Searching among crystals of space group I4/mmm that contain boron for a wanted density

Among 12 crystals of space group I4/mmm that contain boron, one with a density of 5.7 g/cm³ is wanted. Results within 0.1 g/cm³ count as a match. The density comes from PBE calculations in the unnamed plane-wave code, done for one candidate after another.

Each candidate has a known mean atomic mass. These values are given below.

| candidate | mean atomic mass (u) |
|---|---|
| B2N | 11.88 |
| Rb2Si2B | 47.58 |
| AlB2N3 | 15.10 |
| BaMg2B2 | 41.51 |
| BP3 | 25.93 |
| In2B | 80.15 |
| Al3BN2 | 19.96 |
| AlB2As3 | 45.56 |
| B3Sb2P | 51.15 |
| ZrB2 | 37.61 |
| B5C2 | 11.15 |
| GaB2 | 30.45 |

The choice of candidate follows earlier results. For crystals of space group I4/mmm that contain boron, the mean atomic mass and the density mostly rise together.

The search begins with In2B. Its density is 6.7 g/cm³. This is too high. The next choice is B3Sb2P, which has a lower mean atomic mass of 51.15 u. Its result is 5.7 g/cm³. The target of 5.7 g/cm³ is met within the tolerance. The search over crystals took two runs.